The goal is to find the thickness of a film with (11-20) faces that gives AlInSbAs (P3m1) a minimum direct gap of 1.5 eV, within 0.1 eV. Calculations with r2SCAN in the unnamed code are used for this. The calculations can only be done at 4.3, 8.6, 13 and 17.3 Å.

The search begins at 13 Å. Here the result is 1.1 eV. This is too low. One result is not enough to tell which way to change the setting. I therefore tried 4.3 Å, which gives 2.0 eV. The target is bracketed by the runs at 4.3 Å and 13 Å. A run in between, at 8.6 Å, gives 1.5 eV. The target of 1.5 eV is met within the tolerance. The search took three runs.